## Tuning the volume per atom of Sb (R-3m) by changing the pressure

We searched for the pressure at which Sb (R-3m) had a volume per atom of 29.298 Å³, allowing a deviation of 0.200 Å³. All runs used PET-OMAD-S in UPET 0.3.1. We restricted ourselves to 0, 1, 2, 3 and 4 GPa, because no calculations could be carried out at any other setting.

We began with a run at 0 GPa, which gave 29.766 Å³. At this point the value was too high. We knew that pressure lowers the volume per atom, so we chose 2 GPa as the next setting, on the side that this pointed to. It gave 28.423 Å³. From the last two points, a straight line gave about 0.7 GPa for the target. The nearest available setting was 1 GPa. It gave 28.992 Å³. We had run out of settings to try. The two neighbouring settings 0 GPa and 1 GPa bracketed the target of 29.298 Å³, yet both missed the tolerance. Of the two, 1 GPa came closer, giving 28.992 Å³. A linear estimate between them put the target at roughly 0.6 GPa.

To review the procedure, the table below shows every run in the order in which it was performed.

| pressure (GPa) | volume per atom (Å³) |
|---|---|
| 0 | 29.766 |
| 2 | 28.423 |
| 1 | 28.992 |